Matching a prescribed maximum zone-centre phonon frequency without LO shift within a set of crystals of three elements

Using UPET 0.3.1 with PET-OMAD-S, maximum zone-centre phonon frequency without LO shift is calculated candidate by candidate to find which of 11 crystals of three elements reaches 442 cm⁻¹ within 20 cm⁻¹.

Known values of mean atomic mass for all candidates are given in the following table.

<table>
<tr><th>candidate</th><th>mean atomic mass (u)</th></tr>
<tr><td>ZrNb7N8 (Pmmm)</td><td>53</td></tr>
<tr><td>LaCuAs2 (P4/nmm)</td><td>88</td></tr>
<tr><td>HfPdSi (Pnma)</td><td>104</td></tr>
<tr><td>NaInSe2 (I4/mcm)</td><td>74</td></tr>
<tr><td>AlPtW6 (Pm-3)</td><td>166</td></tr>
<tr><td>GaAlAs2 (I-42d)</td><td>62</td></tr>
<tr><td>Sc3AlC (Pm-3m)</td><td>35</td></tr>
<tr><td>CuRuMo2 (P4mm)</td><td>89</td></tr>
<tr><td>Nb3CN2 (C2/m)</td><td>53</td></tr>
<tr><td>Sr3Hf3Al16 (C2/m)</td><td>56</td></tr>
<tr><td>NbCu3S4 (P-43m)</td><td>51</td></tr>
</table>

The choice of candidates relies on a trend from earlier results for crystals of three elements: a higher mean atomic mass mostly goes with a lower maximum zone-centre phonon frequency without LO shift. For AlPtW6, the first candidate, the calculated maximum zone-centre phonon frequency without LO shift is 336 cm⁻¹. Since the value is too low, HfPdSi is tried next, having a lower mean atomic mass of 104 u. It yields 359 cm⁻¹. Next is LaCuAs2, whose mean atomic mass of 88 u is lower. Its result is 200 cm⁻¹. For LaCuAs2, the value departs from the target despite the guidance from mean atomic mass. Other factors evidently matter, and the search goes on. A lower mean atomic mass is needed, and Sc3AlC (35 u) is calculated next, returning 450 cm⁻¹. This identifies the crystal sought, which concludes the search.